This work finds, by PET-OMat-S calculations with UPET 0.3.1, the biaxial strain in the (001) plane for which the volume per atom of SnO2 (I4_1/amd) equals 14.140 Å³ to within 0.030 Å³. Within this study, simulations are restricted to -1.2, 0, +1.2 and +2.4 %.

The first run, at 0 %, gives 14.202 Å³.

Because stretching a crystal usually gives it more volume, a result that is too high points to -1.2 % as the next setting. This run gives 14.061 Å³. The search ends without a match. Results for -1.2 % and 0 %, which are adjacent settings, bracket the target of 14.140 Å³, but both fall outside the tolerance. Of the two, 0 % comes closest at 14.202 Å³. Linear interpolation places the target near -0.5 %.